# Crystals of space group Imm2 that contain nitrogen: search for a crystal with the required density

Calculations with LAK in VASP were run one candidate at a time to find which of 13 crystals of space group Imm2 that contain nitrogen gives a density of 15.90 g/cm³ within 0.20 g/cm³. The table below gives the known mean atomic mass for every candidate.

| candidate | mean atomic mass (u) |
|---|---|
| TiVWN3 | 54.1 |
| Ga2InN3 | 49.4 |
| WMo3N2 | 83.3 |
| TiTaVN3 | 53.6 |
| TaNbN2 | 75.5 |
| Zr2NbCN2 | 52.6 |
| YScGaN3 | 40.9 |
| Hf2NbCN2 | 81.7 |
| Al3WN2 | 48.8 |
| Al3AsPN | 33.5 |
| AlGaInN3 | 42.3 |
| TiTaNbN3 | 60.6 |
| Ta3WN2 | 125.8 |

Earlier results for crystals of space group Imm2 that contain nitrogen showed that those with a higher mean atomic mass mostly had a higher density. This trend was used to choose the next candidate.

AlGaInN3 was calculated first. Its density came out at 5.55 g/cm³. The value was below the target. Ta3WN2 followed, with a higher mean atomic mass of 125.8 u, and yielded 15.84 g/cm³. The requirement was met, and no further crystals were examined.